We determine the biaxial strain in the (0001) plane for which the mean nearest-neighbour distance of Ca5As3H (P6_3/mcm) equals 2.83 Å within 0.01 Å, and we do so by running PBEsol calculations in VASP. Our runs are limited to the settings -2, -1, 0, +1 and +2 %.

We begin with a run at 0 %, which gives 2.81 Å.
So far the result is too low. We know that stretching a crystal usually moves its atoms apart. This points to +1 %, which yields 2.83 Å.
The result falls within the tolerance, so no further run is needed.